Finding a target shear modulus among crystals of space group Cm that contain phosphorus

To find a crystal with a shear modulus of 27.5 GPa, within 3.0 GPa, candidates from a set of 13 crystals of space group Cm that contain phosphorus are calculated one by one. The calculations use PET-OMat-S in UPET.

The following table collects the formation energy of the candidates, as found in earlier calculations.

| candidate | formation energy (eV/atom) |
|---|---|
| TaNb2AsP2 | −0.843 |
| TaNbAsP | −0.764 |
| Al5Sb2As2P | −0.345 |
| Al3GaSbAs2P | −0.363 |
| Al2Ga3As4P | −0.408 |
| Al6As5P | −0.503 |
| In4SbP3 | −0.169 |
| Ga2In2BiP3 | −0.155 |
| AlGa3In2P6 | −0.377 |
| Al2Ga2PN3 | −0.640 |
| K4Na2Al2AsP3 | −0.565 |
| Al3GaInBP6 | −0.356 |
| Al8SbP7 | −0.537 |

Within crystals of space group Cm that contain phosphorus, previous results show an opposite trend between the two properties: as the formation energy increases, the shear modulus mostly decreases. The next candidate is chosen with this in mind.

1. The first candidate is TaNbAsP, and its shear modulus comes out as 100.4 GPa.
2. That is above the target. The next candidate therefore has a higher formation energy: In4SbP3, at −0.169 eV/atom, which gives 27.0 GPa.

This crystal meets the target of 27.5 GPa, which ends the search.